Adjusting the strain along [1-100] under uniaxial stress to give Re (hcp) a chosen volume per atom

Here I looked for the strain along [1-100] under uniaxial stress that gives Re (hcp) a volume per atom of 14.94 Å³, allowing a deviation of 0.01 Å³. All runs used PET-OMat-S in UPET 0.3.1. Since the calculations can only be done at -1.6, -0.8, 0, +0.8 and +1.6 %, the question really comes down to which of these settings gets closest.

At 0 %, the starting point, the result is 15.04 Å³.
The current result is too high, and stretching a crystal usually gives it more volume. Putting those two together, the next setting to try was -1.6 %. It gave 14.94 Å³.
This is close enough to the target of 14.94 Å³, and the search ends after two runs.